# Finding the biaxial strain in the (100) plane that gives BiSbAs2O10 (P-1) a chosen minimum direct gap

For BiSbAs2O10 (P-1), the minimum direct gap should reach 2.628 eV, within 0.020 eV. The biaxial strain in the (100) plane needed is found with HSE06@PBE in GPAW 26.7.0. The crystal structures come from an earlier relaxation with PBE. Calculations are available only at -2, -1, 0, +1 and +2 %.

Starting at 0 %, the value is 2.425 eV. Too low, but a single run gives no direction. A second run at -1 % gives 2.535 eV. A linear estimate from the last two runs puts the target near -1.8 %. The closest available setting is -2 %, which gives 2.629 eV. This is within the tolerance, so the search ends after three runs.